The task is to find out at which biaxial strain in the (0001) plane the strain normal to the plane of LaAl2Ge2 (P-3m1) equals 1.20 %, within 0.10 %, using calculations with PET-MAD-S 1.6 in UPET. The available settings are -1.5, -0.75, +0.75 and +1.5 %, and runs can only be done at these values.

At +1.5 %, the first calculation gives -1.11 %. So far the value is too low. Here some physics helps: a crystal that is stretched in a plane usually gets thinner across it. Following that, we try +0.75 % and get -0.58 %.

A straight line through the last two runs reaches the target at about -1.77 %. The nearest setting available is -1.5 %, and it gives 1.20 %. That is close enough to the target of 1.20 %, so the search stops here after three runs.